Among 12 crystals of space group P1, we want the one whose band gap lies within 0.200 eV of 4.052 eV. We calculate the band gap for one candidate at a time with PBEsol, using VASP. Structural relaxation was done separately, with PBE, ahead of the calculations reported here. The mean atomic mass is already known for every candidate and is listed below.

```
candidate    mean atomic mass (u)
Na3LiFe4Se8                    58
Ti2TaVO8                       38
SiGe3N4O2                      33
Na3LiFe4O8                     27
Al2In4As5P                     77
CsSrCl3                        65
Fe2NiPdPt2                    111
Nb4AsP3                        67
Si3GeN4O2                      24
HfSi2GeN4O2                    40
Na3LiFe4S8                     35
Si2GeSn3C4                     53
```

For crystals of space group P1, previous results indicate that the band gap mostly falls as the mean atomic mass rises: a higher mean atomic mass tends to mean a smaller band gap. The choice of candidate follows this trend.

1. The calculation for Si2GeSn3C4, our first candidate, returns 0.536 eV.
2. That is below the target, so the next candidate should have a lower mean atomic mass: Si3GeN4O2, whose mean atomic mass is 24 u. It gives 4.014 eV.

That result is within the tolerance, so this crystal is the one sought.